The electron affinity of 12 sheets that contain bromine is calculated one by one with PBE+D3(BJ) (GPAW) until one reaches 4.490 eV within 0.070 eV. From earlier calculations, band gap is already available for each candidate:

| candidate | form | band gap (eV) |
|---|---|---|
| YBr3 | 3 layers | 3.8 |
| InBr3 | 2 layers | 2.7 |
| TiBrN | 2 layers | 0.6 |
| NiBr2 | turned 180°, Br over a deeper Br | 0.7 |
| BiSbBr6 | single layer | 2.6 |
| Re3Te2Se2Br | 2 layers | 0.7 |
| HfBrN | single layer | 2.1 |
| AgSbBr4 | single layer | 1.4 |
| BiBr3 | 2 layers | 2.8 |
| ZnCdBr4 | single layer | 3.4 |
| NbInP2Br2 | single layer | 0.4 |
| CaHBr | 3 layers | 4.1 |

Guide for the search: in earlier results for sheets that contain bromine, electron affinity mostly falls as band gap rises, a larger band gap going with a smaller electron affinity.

1. Start with TiBrN: 5.621 eV.
2. Too high, so the search moves to a larger band gap. BiSbBr6, with 2.6 eV, gives 4.193 eV.
3. Linear estimate: band gap about 2.2 eV. Closest remaining candidate HfBrN (2.1 eV): 3.962 eV.
4. HfBrN moved the result away from the target, against the rule of thumb. Band gap does not decide alone. Search continues. To bring the result up, AgSbBr4 is calculated next, with a smaller band gap of 1.4 eV. It gives 4.556 eV.

That meets the target of 4.490 eV, so this crystal is the one looked for. Stopped after four runs.